## Worked example: tuning the in-plane stress of Bi5SbTe6 (P3m1) through the biaxial strain in the (0001) plane

Using VASP 6.6.1 and PBE+D3(BJ), we search for the biaxial strain in the (0001) plane at which Bi5SbTe6 (P3m1) reaches an in-plane stress of 0.98 GPa within 0.10 GPa. Calculations are available only at the following settings: -1.5, -0.75, +0.75 and +1.5 %.

At −0.75 %, the first result is −0.52 GPa. The value so far is too low. Because more stretching needs more tensile stress, the next setting should lie on the side this indicates, so we try +1.5 %. It gives 0.91 GPa. This is within the tolerance, so the search ends.